At which biaxial strain in the (111) plane does the volume per atom of Mg3CdO4 (Pm-3m) come to 10.528 Å³, within 0.010 Å³? Calculations with r2SCAN in VASP 6.6.1 answer the question. A run is possible at -1.5, -1, -0.5 and 0 %, and at no setting in between or beyond.

At -1.5 %, the first calculation yields 10.373 Å³. The current value is too low, and stretching a crystal usually gives it more volume. The search therefore continues with -1 %, where it finds 10.447 Å³. From a linear estimate through the last two points, the target lies near -0.45 %. We take -0.5 %, the nearest setting, and get 10.522 Å³. With this result inside the tolerance, the search is complete.

The table below lists every run described above, in the order we made them.

| strain (%) | volume per atom (Å³) |
|---|---|
| -1.5 | 10.373 |
| -1 | 10.447 |
| -0.5 | 10.522 |